We want to find the thickness of a film with (10-10) faces at which the electron affinity of ZnS (P6_3mc) reaches 3.940 eV, within 0.010 eV. We answer this with calculations using PBE in Quantum ESPRESSO. The runs are limited to 6.7, 10, 13.3 and 16.7 Å.

The first run is at 6.7 Å. It gives 3.812 eV. The search started at one end of the range, and the result was too low. That leaves only the settings on one side. I chose 13.3 Å for the next run. The result was 3.988 eV. Since the target is between the values at 6.7 Å and 13.3 Å, we run at 10 Å. This gives 3.940 eV. This is within the tolerance, and the search is finished.